## Looking through crystals that contain zinc for the right formation energy

The task is to find which of 10 crystals that contain zinc has a formation energy of -0.7736 eV/atom, within 0.0600 eV/atom. We shall calculate the formation energy with r2SCAN in VASP, taking one candidate after another.

For every candidate we already know the mean atomic mass, as shown in the following table.

```
candidate	mean atomic mass (u)
MgZn2Cd3O6 (P31m)	49.02
ZnSn3O4 (Cmmm)	60.69
Zn2BeHg3Te6 (Cm)	125.60
ZnCu2SiTe4 (Aem2)	91.37
Zn9Cd (Amm2)	70.08
MgZnGeO4 (Cm)	32.33
ZnWPb2O6 (Fm-3m)	75.96
Zn7HgTe8 (Pm)	104.94
ZnBiS (Pnma)	102.14
Zn3Cd3TeS5 (P3m1)	68.44
```

For crystals that contain zinc, earlier results suggest that the formation energy is mostly higher where the mean atomic mass is higher. This is our guide in choosing the next candidate. We start with Zn9Cd, whose formation energy comes out as 0.0473 eV/atom. Since the value is too high, we look for a lower mean atomic mass. MgZnGeO4 has 32.33 u, and its result is -2.0010 eV/atom. A linear estimate from the last two results suggests a mean atomic mass of about 54.95 u. Among those left, ZnSn3O4 is nearest at 60.69 u. Its result is -0.8923 eV/atom. Using a linear estimate from the last two results, the target should lie at a mean atomic mass of about 63.73 u. The nearest candidate left is Zn3Cd3TeS5, at 68.44 u, which gives -0.7824 eV/atom. This is within the tolerance, so this crystal is the one we were looking for.